The question was at which strain along [0001] under uniaxial stress the minimum direct gap of Al2InSb3 (P3m1) would come to 0.66 eV, with a tolerance of 0.01 eV. Calculations with WC in Elk 10.4.9 were used to answer it. The geometries came from an earlier relaxation with PBEsol. Runs could be carried out only at -0.5, 0, +0.5 and +1 %.

Starting at 0 %, the calculation returned 0.62 eV. Because the value was too low and one run could not tell the direction, the next run was placed at +0.5 %. It gave 0.58 eV. The last two runs, joined by a straight line, pointed to about -0.50 %. The next run was therefore made at -0.5 %, the nearest available setting, and gave 0.66 eV. This met the requirement, and no further runs were made.